I went looking among 10 crystals that contain tellurium for one with a volume per atom of 27.7 Å³ (tolerance 0.3 Å³), running VASP with r2SCAN+rVV10 on one candidate after another.

For guidance I used the known mean atomic mass of each candidate, given in this table.

| candidate | structure | mean atomic mass (u) |
|---|---|---|
| Mn3ZnTe4 | P-43m | 93 |
| Pb4Sb2Te2S5 | R-3m | 114 |
| SbAsTe2Se | R3m | 106 |
| W3MoTe4Se4 | Pm | 123 |
| Bi4AsTe4Br | C2/m | 150 |
| MnTe2 | P6_3mc | 103 |
| SbTeI | P3m1 | 125 |
| GeSb2Te4 | I-4m2 | 118 |
| HfSnTe2Se2 | P3m1 | 118 |
| Pb2TeSe | Pmn2_1 | 155 |

From what we already know about crystals that contain tellurium, a larger volume per atom usually comes with a higher mean atomic mass. That guided the next pick.

I began with HfSnTe2Se2 and found a volume per atom of 29.0 Å³. The result exceeded the target, and a candidate with a lower mean atomic mass was chosen, Pb4Sb2Te2S5 at 114 u. This gave 27.7 Å³. So this is the crystal I was looking for, and I stopped after two runs.